## Bismuth-doped crystals: selection by change in volume per atom

This section searches 11 bismuth-doped crystals for a crystal with a change in volume per atom of 2.30 %, allowing a deviation of 0.10 %. Calculations with PET-OMat-S in UPET 0.3.1 are carried out for one candidate after another.

From earlier calculations, the distance to the site's neighbours is known for every candidate. The values are shown below.

```
candidate    crystal structure                      defect  mean distance to neighbours (Å)
Si4Ge                     Imma  Bi-doped, cell of 30 atoms                             2.66
Zr3Ti3SiGe2              P-62m  Bi-doped, cell of 54 atoms                             2.92
SiGe2Sn                   P3m1  Bi-doped, cell of 32 atoms                             2.75
Zr3HfN4                   Cmmm  Bi-doped, cell of 32 atoms                             2.42
CaH2                      Pnma  Bi-doped, cell of 24 atoms                             2.54
ZrTi3O8                   Cmmm  Bi-doped, cell of 24 atoms                             2.22
HfO2                  P4_2/nmc  Bi-doped, cell of 48 atoms                             2.28
ZrSi2Ge3N8                Imm2  Bi-doped, cell of 28 atoms                             2.22
Cu2ZnSnS4                  I-4  Bi-doped, cell of 32 atoms                             2.71
Ag4SeS                    Amm2  Bi-doped, cell of 24 atoms                             2.95
Hf3Ge3N8                   P-6  Bi-doped, cell of 28 atoms                             2.21
```

In earlier results for bismuth-doped crystals, those with a larger distance to the site's neighbours mostly had a smaller change in volume per atom. The search relies on this trend when choosing candidates.

The first candidate is Bi-doped SiGe2Sn, whose change in volume per atom comes out as 1.18 %.

The result lies below the target, so the search turns to Bi-doped CaH2, whose distance to the site's neighbours of 2.54 Å is smaller. Its calculated value is 1.28 %.

The value falls short of the target. The next choice is Bi-doped HfO2, which has a smaller distance to the site's neighbours of 2.28 Å, and the calculation gives 2.28 %.

This crystal meets the target of 2.30 % within the tolerance, and the search ends after three runs.